**Setting the density of SmSbTe (P4/nmm) through the biaxial strain in the (110) plane**

At what biaxial strain in the (110) plane does the density of SmSbTe (P4/nmm) come to 7.193 g/cm³, within 0.020 g/cm³? The runs below, done with MACE-MPA-0 in MACE, answer this. I should say that runs are possible at 0, +1, +2 and +3 % and at nothing in between.

The first setting tried was +2 %, and it gave 7.247 g/cm³. The value so far is too high. Since stretching a crystal usually lowers its density, the next setting belongs on the side that corrects this, so I tried +3 %, which gives 7.129 g/cm³. Neither +2 % nor +3 % gives a result within the tolerance, although they are neighbouring settings and 7.193 g/cm³ lies between their results. Of the two, +2 % comes closest, at 7.247 g/cm³. Drawing a straight line between the two results puts the target at about +2.5 %.